For Sn (Ia-3), we search for the share of Sn replaced by Ge that yields a density of states near the Fermi level of 0.230 states/eV per atom, allowing a deviation of 0.003 states/eV per atom. Each trial is a calculation with rSCAN in GPAW. Before these calculations, the crystal structures had been relaxed with a different method, namely r2SCAN. The settings available for the runs are limited to 0, 25, 50, 75 and 100 %.

At 75 %, the initial run gives a value of 0.176 states/eV per atom. The result is too low, but a single run leaves the direction open. A second calculation at 50 % gives 0.201 states/eV per atom. Drawing a straight line through the two latest results, we expect the target near 21 %. We therefore run at 25 %, the closest setting available, and obtain 0.225 states/eV per atom. Since the value moved toward the target but fell short, we go on to 0 % and obtain 0.239 states/eV per atom. The search ends without a suitable setting. The results for the neighbouring settings 0 % and 25 % lie on either side of the target of 0.230 states/eV per atom, but neither falls within the tolerance. The closer of the two is 25 %, with 0.225 states/eV per atom, and a straight line between the two results would reach the target at about 16 %.